# Which of the crystals that contain iron has the wanted net spin moment per atom

The task was to find a crystal with a net spin moment per atom of 1.17 μB, within 0.07 μB, among 14 crystals that contain iron. Calculations used r2SCAN in VASP, one crystal after another. We did not relax the structures here. That had been done earlier with PBE.

Each candidate had a density of states near the Fermi level from previous calculations. These values are listed below.

```
candidate   structure  DOS within 0.2 eV of the Fermi level (states/eV per atom)
FeCoO3            R-3                                                       0.67
FePb            P2_13                                                       0.69
Ba2TaFeO6      P4/mmm                                                       0.14
FeBC            P-6m2                                                       0.21
SrFeO2         P4/mmm                                                       0.28
CaNbFePbO6      F-43m                                                       0.56
FeNi             P4mm                                                       0.71
Fe2CoNi           R3m                                                       0.91
FeNiAuPt         Pmmm                                                       0.65
FeCo          WC type                                                       1.16
ZrFePb2O6       Fm-3m                                                       0.38
Fe2CoPd          P2/m                                                       0.78
MnFeB2           Amm2                                                       0.40
NaNb2FeO6      P4/mmm                                                       0.36
```

For crystals that contain iron, earlier data linked density of states near the Fermi level and net spin moment per atom. A higher density of states near the Fermi level mostly came with a larger net spin moment per atom. That guided which candidate we tried.

1. First came FeCo. Its net spin moment per atom was 2.27 μB.
2. Above the target. A crystal with a lower density of states near the Fermi level was needed. We took FeNi (0.71 states/eV per atom), which gave 1.73 μB.
3. We drew a straight line through the last two results. It reached the target at a density of states near the Fermi level of about 0.24 states/eV per atom. The closest remaining candidate was FeBC (0.21 states/eV per atom). It gave 0.95 μB.
4. A linear estimate placed the target at a density of states near the Fermi level of about 0.35 states/eV per atom. Among the remaining crystals, NaNb2FeO6 was closest at 0.36 states/eV per atom. It came out at 0.32 μB.
5. The result for NaNb2FeO6 moved away from the target. This went against the rule of thumb. So density of states near the Fermi level was not all that counted. The search went on. Since the result is below target, FePb is chosen for its higher density of states near the Fermi level of 0.69 states/eV per atom. It gives 1.37 μB.
6. The linear estimate gave a density of states near the Fermi level of about 0.63 states/eV per atom. FeNiAuPt, at 0.65 states/eV per atom, was the nearest candidate left. Its result was 1.13 μB.

This was the crystal we were looking for. The search stopped.